### Tuning the volume per atom of Mg2AgSn2 (I4_1/amd) by biaxial strain in the (100) plane

Runs with SevenNet-l3i5 in SevenNet 0.13.0 determine at which biaxial strain in the (100) plane the volume per atom of Mg2AgSn2 (I4_1/amd) comes to 24.233 Å³, within 0.030 Å³. The settings open to calculation are 0, +0.75, +1.5 and +2.25 %, and no others.

A first run at 0 % yields 23.901 Å³.

The current value is too low. It is known that stretching a crystal usually gives it more volume. The next setting is therefore +1.5 %, giving 24.175 Å³.

The last step went the right way but not far enough. At +2.25 % the result is 24.320 Å³.

No setting meets the tolerance. The target of 24.233 Å³ lies between the results for the neighbouring settings +1.5 % and +2.25 %, but neither is close enough. The closer is +1.5 %, with 24.175 Å³. A straight line between the two reaches the target at about +1.80 %.

All runs described above are listed below in the order in which they were made.

| strain (%) | volume per atom (Å³) |
|---|---|
| 0 | 23.901 |
| 1.5 | 24.175 |
| 2.25 | 24.320 |